Finding the biaxial strain in the (0001) plane that sets the volume per atom of HfSe2 (CdI2 type)

At what biaxial strain in the (0001) plane does the volume per atom of HfSe2 (CdI2 type) reach 25.518 Å³, to within 0.060 Å³? We answer this with calculations using r2SCAN+rVV10 in VASP. It should be borne in mind that the computations are limited to -1.5, -0.75, 0, +0.75 and +1.5 %.

Starting at +1.5 %, the result is 25.774 Å³. As the current value is too high and stretching a crystal usually gives it more volume, the search moves to 0 %. This gives 25.192 Å³. A straight line through the last two runs reaches the target at about +0.84 %. The nearest available setting is +0.75 %, which gives 25.483 Å³. The value is now close enough to 25.518 Å³, and no further runs are needed.

Collecting the runs together in the order in which they were made gives the following table.

<table>
<tr><th>strain (%)</th><th>volume per atom (Å³)</th></tr>
<tr><td>1.5</td><td>25.774</td></tr>
<tr><td>0</td><td>25.192</td></tr>
<tr><td>0.75</td><td>25.483</td></tr>
</table>